At which pressure does the minimum direct gap of MgZnSeS (P3m1) come to 3.135 eV, within 0.020 eV? We answered this with HSE06@PBE calculations in GPAW. Before these calculations, the structures were relaxed with r2SCAN. Only 0, 1.5, 3 and 6 GPa are available as settings for the runs.

We started at 1.5 GPa. This gives 3.037 eV.

This is too low. To find the direction, we made a second run at 3 GPa, which gives 3.136 eV.

The result is close enough to 3.135 eV, so no further runs were needed.